Which value of the pressure gives GaSbTeSe2 (R3m) the wanted density

This section finds the pressure that gives GaSbTeSe2 (R3m) a density of 6.6 g/cm³, within 0.1 g/cm³. All runs used LDA as implemented in CP2K 2026.2. Only 0, 2, 4 and 8 GPa are available as settings for the runs.

The first run, at 0 GPa, gives 6.4 g/cm³. The current result is too low. Because pressure raises the density, the search moved to 4 GPa, which gave 6.9 g/cm³. A straight line through the last two runs reaches the target at about 1.6 GPa. The nearest available setting is 2 GPa, which gives 6.7 g/cm³. The result is close enough to 6.6 g/cm³, so no further runs were needed.

All runs described above are collected in the following table, in order.

```
pressure (GPa),density (g/cm³)
0,6.4
4,6.9
2,6.7
```